We look for the strain along [010] under uniaxial stress that brings the band gap of PdPtSe3S (P2_1) to 0.716 eV, with a tolerance of 0.020 eV, using r2SCAN+rVV10 calculations in VASP. Before these calculations, all structures were relaxed using rev-vdW-DF2. The runs are restricted to -3, -1.5, 0, +1.5 and +3 %, and no other settings can be used.

We start at 0 %, which gives 0.468 eV. This is too low. With only one run it is not clear which way to go, so a second run is made at +1.5 %. It gives 0.333 eV. From a straight line through the two most recent points, the target lies near −2.8 %. At −3 %, the nearest available setting, the result is 0.712 eV. As this falls within the tolerance, we stop the search, having made three runs in total.

The following table gathers the runs described above, listed in the order they were done.

```json
[
  {"strain (%)": 0, "band gap (eV)": 0.468},
  {"strain (%)": 1.5, "band gap (eV)": 0.333},
  {"strain (%)": -3, "band gap (eV)": 0.712}
]
```